Finding the strain along [100] under uniaxial stress that gives MgZnO2 (Cm) the wanted volume per atom

We seek the strain along [100] under uniaxial stress at which MgZnO2 (Cm) attains a volume per atom of 11.630 Å³ to within 0.006 Å³, determining it through LDA calculations in CP2K 2026.2. In practice this question can only be addressed at -1.5, -0.75, 0, +0.75 and +1.5 %, since these are the only settings at which runs are possible.

Starting at -0.75 %, one obtains 11.604 Å³. The result so far was too low, and since stretching a crystal usually gives it more volume, the next run used 0 %, which gave 11.634 Å³. The result is therefore close enough to the target, and the search concluded after two runs. Interpolated between the runs, the setting for a value of precisely 11.630 Å³ is about -0.100 %.